# FePS (P2_1/c): finding the share of P replaced by Si that gives the wanted lattice parameter c

For FePS (P2_1/c), which share of P replaced by Si gives a lattice parameter c of 5.570 Å? A result within 0.002 Å counts. We find out with CHGNet 0.3.0 in the chgnet package. Keep the available settings in mind. They are 0, 6.25, 12.5 and 25 %, and nothing in between.

The first run, at 12.5 %, gives 5.549 Å. This is below the target. One point alone shows no direction, so we add a run at 6.25 %. It gives 5.541 Å. Using a straight line through the last two runs, we expect the target near 28.9 %. The closest setting is 25 %, and it gives 5.569 Å. That falls within the tolerance. We are done after three runs.

For reference, the table collects every run described so far. They appear in the order they were made.

| share replaced (%) | c (Å) |
|---|---|
| 12.5 | 5.549 |
| 6.25 | 5.541 |
| 25 | 5.569 |